We want to find the share of Fe replaced by Ru at which Fe6PdPt (P4/mmm) has a density of states near the Fermi level of 1.14 states/eV per atom, within 0.01 states/eV per atom. The runs are done with PBEsol in VASP 6.6.1. Keep in mind that calculations are available only at 0, 4.17, 8.33 and 16.67 %, so the answer has to be one of these settings.

The first run, at 16.67 %, gives 1.25 states/eV per atom.

Result of the first run, at an extreme setting: too high. Settings on one side are therefore excluded, and 4.17 % is run next. It gives 1.17 states/eV per atom.

We moved in the right direction but fell short, so the next run is at 0 %, further on. It gives 1.15 states/eV per atom.

The target is met within the tolerance, and the search is complete.

For reference, here are all the runs in the order they were carried out.

\begin{tabular}{lr}
\hline
share replaced (\%) & DOS within 0.4 eV of the Fermi level (states/eV per atom) \\
\hline
16.67 & 1.25 \\
4.17 & 1.17 \\
0 & 1.15 \\
\hline
\end{tabular}